We want the pressure at which Al3SbAsP (P3m1) has a band gap of 1.07 eV. A tolerance of 0.02 eV is allowed. The runs use HSE06@PBE in GPAW 26.7.0. These calculations start from structures relaxed with PBE. The setting is limited to a fixed set. It can take 0, 2, 4, 6 and 8 GPa, and nothing in between.

We start at 8 GPa. The result is 0.78 eV. As the first run was made at an end of the range and fell short, there is just one direction left to explore. Trying 6 GPa gives 0.87 eV.

Draw a straight line through the last two points. It hits the target near 1.6 GPa. The next run is at 2 GPa and gives 1.07 eV. Close enough. The search stops after three runs.